Adjusting the thickness of a film with (11-20) faces until ZnGeN2 (R3m) has the wanted mean nearest-neighbour distance

For ZnGeN2 (R3m), I look for the thickness of a film with (11-20) faces at which the mean nearest-neighbour distance comes to 1.824 Å, within 0.001 Å, using PBEsol in VASP. I can run the calculations at 4.8, 6.4, 8 and 9.6 Å and at no other settings.

I start at 6.4 Å and get 1.838 Å. That is too high, and one run does not tell me which way to go, so I make a second run at 9.6 Å. It gives 1.847 Å. The last step goes the wrong way, so I try 4.8 Å, on the other side. It gives 1.824 Å. It falls within the tolerance, which ends the search after three runs.